We calculate the minimum direct gap of 15 crystals that contain oxygen one after the other with HSEsol in the unnamed plane-wave code, until a value lies within 0.200 eV of 4.085 eV. The geometries come from a prior relaxation with LDA. The mean atomic mass of each candidate, known beforehand, is listed here.

| candidate | structure | mean atomic mass (u) |
|---|---|---|
| ZnBe5O6 | Cm | 17.2 |
| CO2 | P6_222 | 14.7 |
| Be5CdO6 | Cm | 21.1 |
| BaTiO3 | Amm2 | 46.6 |
| CO2 | P6_422 | 14.7 |
| CO2 | P4_12_12 | 14.7 |
| Al2O3 | R-3c | 20.4 |
| HfSiGe2O8 | Cmm2 | 40.0 |
| Ga2O3 | R-3c | 37.5 |
| ZrSiGe2O8 | Cmm2 | 32.7 |
| SiGe2SnO8 | Cmm2 | 35.0 |
| MgSiO3 | R-3 | 20.1 |
| Sc2SeO2 | I-4m2 | 40.2 |
| BaBiClO2 | Cmcm | 82.8 |
| Y2O3 | R-3c | 45.2 |

For crystals that contain oxygen, earlier results indicate that the minimum direct gap is mostly smaller where the mean atomic mass is higher. The choice of candidates follows this trend. For Sc2SeO2, the first candidate, the minimum direct gap comes out at 1.812 eV. Below target, so the search moves to Be5CdO6, with a lower mean atomic mass (21.1 u), and obtains 4.185 eV. This crystal meets the target of 4.085 eV, and the search stops here.